# Finding the share of Al replaced by In that gives GaAlP2 (Pm) the wanted band gap

We look for the share of Al replaced by In that gives GaAlP2 (Pm) a band gap of 1.21 eV, within 0.03 eV, using PBEsol calculations in Quantum ESPRESSO 7.5. For this exercise, the available settings are limited to 0, 25, 50, 75 and 100 %.

A first calculation at 0 % yields 1.46 eV. Since the starting setting was an extreme one and its result came out too high, the search can only move in one direction. Trying 50 % gives 1.20 eV. This result lies within the tolerance, and the search ends here.